The target is a shear modulus of 55.12 GPa, within 2.00 GPa. The candidates are 14 crystals of three elements. Each is calculated in turn with SevenNet-l3i5 in SevenNet.

The volume per atom of every candidate is known from earlier calculations. It is shown below.

| candidate | structure | volume per atom (Å³) |
|---|---|---|
| ZrZnO3 | R3c | 12.2 |
| Al2CoRh | P4/mmm | 12.7 |
| Ta6SnSb | Pm-3 | 18.8 |
| Y6Al2N | Fm-3m | 24.3 |
| NbSiO4 | Cmmm | 10.0 |
| LaAuPb | P6_3mc | 27.8 |
| ThBiSe | P4/nmm | 28.7 |
| AlCu6Sn | Pmm2 | 13.4 |
| Sn2Se3S | R-3m | 27.5 |
| Nb6InSn | P-4m2 | 19.0 |
| BaCa2F6 | P-3m1 | 16.1 |
| Ba2SrO3 | P-3m1 | 20.5 |
| NaLiS | half-Heusler | 19.9 |
| CaHf2O5 | Cmcm | 14.7 |

Among crystals of three elements, a larger volume per atom mostly goes with a lower shear modulus. Earlier results show this. We use it to pick the next candidate.

1. We start with Y6Al2N. The result is 19.06 GPa.
2. Too low. The next candidate needs a smaller volume per atom. We take BaCa2F6, at 16.1 Å³. The result is 26.73 GPa.
3. The value is too low. We choose NbSiO4, whose volume per atom is smaller, at 10.0 Å³. It returns 124.67 GPa.
4. A linear estimate asks for a volume per atom of about 14.3 Å³. Of the remaining crystals, CaHf2O5 is nearest, with 14.7 Å³. This gives 54.50 GPa.

The result meets 55.12 GPa. So this crystal is the answer.